# Dependence of the band gap of Al2AsP (R3m) on thickness of a film with (11-20) faces

For Al2AsP (R3m), the thickness of a film with (11-20) faces is sought at which the band gap equals 0.804 eV, with a tolerance of 0.010 eV. The values are obtained from calculations with PBEsol in VASP 6.6.1. Only the settings 5.9, 9.9, 13.8 and 17.7 Å are accessible to calculation.

The starting point is 17.7 Å, which gives 0.899 eV. The search began at the edge of the range of settings, where the computed value proved too high. All remaining candidates lie on a single side, and among them 13.8 Å is examined next, with a result of 0.805 eV. The target is thereby reached within the tolerance, and the search closes after two runs.